Biaxial strain in the (0001) plane that gives MgGeN2 (P3m1) the wanted minimum direct gap

The goal is a minimum direct gap of 1.52 eV for MgGeN2 (P3m1), within 0.01 eV. The setting varied is the biaxial strain in the (0001) plane. Calculations use HSE06 in VASP. Before these calculations, the structures had been relaxed with PBEsol. Only the settings -0.5, 0, +0.5 and +1 % are available for runs.

At +0.5 %, the first run gives 1.39 eV. The target is higher than this result. A second point is needed to find the direction. At 0 %, the value is 1.45 eV. Fitting a straight line to the last two runs gives an estimate of -0.58 %. The run is made at -0.5 %, the nearest available setting. The result is 1.51 eV. The target of 1.52 eV is reached within the tolerance. The search stops after three runs.